# Finding a crystal with a set Young's modulus among crystals of space group C2/m

This search runs through 10 crystals of space group C2/m one by one. It stops at a Young's modulus of 216 GPa, within 10 GPa. All calculations use LDA in the unnamed code. Known values of the volume per atom, from earlier calculations, are as follows:

| candidate | volume per atom (Å³) |
|---|---|
| TiO2 | 11.5 |
| V2Cd2O7 | 13.4 |
| SiGe2SnO8 | 9.4 |
| Co3Ni2Si10 | 12.3 |
| HfSiGe2O8 | 9.5 |
| NaCrO2 | 9.5 |
| HfSnPb2O6 | 13.2 |
| Ti6C5N | 9.6 |
| CrAuO2 | 11.1 |
| Cu3Au4PdSn4 | 17.4 |

Earlier results cover crystals of space group C2/m. In these, the Young's modulus is mostly lower where the volume per atom is larger. The search uses this as a guide. HfSnPb2O6 is calculated first. It gives 202 GPa. Too low. Co3Ni2Si10, with a smaller volume per atom of 12.3 Å³, comes next. It yields 224 GPa. The result matches 216 GPa. This crystal is the answer.